## Sc2GeTeS3 (Imm2): density against biaxial strain in the (001) plane

For Sc2GeTeS3 (Imm2), the density depends on the biaxial strain in the (001) plane. Using LDA in GPAW, we search for the biaxial strain in the (001) plane that gives 4.157 g/cm³, within 0.010 g/cm³. Consider only 0, +1.2, +2.4 and +3.6 %, since runs at any other setting are not possible here.

A first calculation at 0 % gives 4.318 g/cm³.

With the value too high, the next setting is chosen on the side indicated by the fact that stretching a crystal usually lowers its density. This is +2.4 %, and the result is 4.159 g/cm³.

This lies within the tolerance, and the search ends.